We calculate the minimum direct gap of 15 crystals that contain selenium one by one with mBJ in VASP until one reaches 1.322 eV within 0.080 eV. We relax the crystal structures with PBE before these calculations.

We already know the mean atomic mass of all candidates, as the following table shows.

| candidate | structure | mean atomic mass (u) |
|---|---|---|
| Mg2Zn3Te4Se | R3m | 83 |
| NaCuSe | P4/nmm | 55 |
| CdHgSeS | P3m1 | 106 |
| GaAuGeSe4 | I-4 | 94 |
| ZnSe | zinc blende | 72 |
| CaZn3Se4 | Amm2 | 69 |
| Zn2CdSe2S | Cm | 72 |
| Al2SeS | Pmn2_1 | 41 |
| Zn6Te2SeS3 | P3m1 | 69 |
| Zr2HfTiSe8 | Amm2 | 87 |
| Cd5TeSeS3 | Imm2 | 86 |
| Zr3HfSe8 | Pmm2 | 90 |
| GaInCu2Se4 | I-4 | 78 |
| Zn2Cd5HgSe8 | P3m1 | 95 |
| Cd5TeSe2S2 | I-4m2 | 91 |

Among crystals that contain selenium, a higher mean atomic mass mostly goes with a smaller minimum direct gap, according to earlier results. The search uses this to pick candidates. For Zn6Te2SeS3, the first candidate, we get 1.536 eV. We are above the target and move to a higher mean atomic mass: Zn2CdSe2S, at 72 u, yields 2.402 eV. For Zn2CdSe2S, the value moves the wrong way despite its mean atomic mass. So mean atomic mass is not the only factor, and the search continues. To bring the value down, we take Zn2Cd5HgSe8, a crystal with a higher mean atomic mass of 95 u. The result is 1.282 eV. Zn2Cd5HgSe8 meets the target with 1.282 eV, after three runs.